Using PET-OMat-S+D3(BJ) in UPET, we calculate the bulk modulus of 13 crystals that contain iodine one at a time until one reaches 13.40 GPa, within 0.90 GPa.

From earlier calculations, the formation energy of each candidate is already known, and the values are listed below.

| candidate | formation energy (eV/atom) |
|---|---|
| ZnPbI4 (P3m1) | -0.82 |
| LiAlI4 (I4_1md) | -1.04 |
| As4P3I3 (Cm) | -0.06 |
| CsSrI2Cl (Pm) | -2.14 |
| Rb2ICl (P4/mmm) | -1.94 |
| K8SnPbI12 (P2/m) | -1.50 |
| Sb2S2IBr (Pmn2_1) | -0.60 |
| LuCuBiI (P3m1) | -0.18 |
| BiSbI6 (R-3) | -0.73 |
| CsRbSn2I6 (P4/mmm) | -1.19 |
| NiICl (R3m) | -0.60 |
| CaCdI4 (C2/m) | -1.40 |
| NbI2Cl2 (Immm) | -1.18 |

For crystals that contain iodine, earlier results indicate that the formation energy and the bulk modulus mostly rise together, with a higher formation energy going with a higher bulk modulus. We let this guide the search.

NbI2Cl2 is calculated first, and its bulk modulus is 16.59 GPa.

Since the result is above the target, we turn to a crystal with a lower formation energy, namely K8SnPbI12 (-1.50 eV/atom). It gives 13.28 GPa.

This is the crystal we were looking for, so the search ends here after two runs.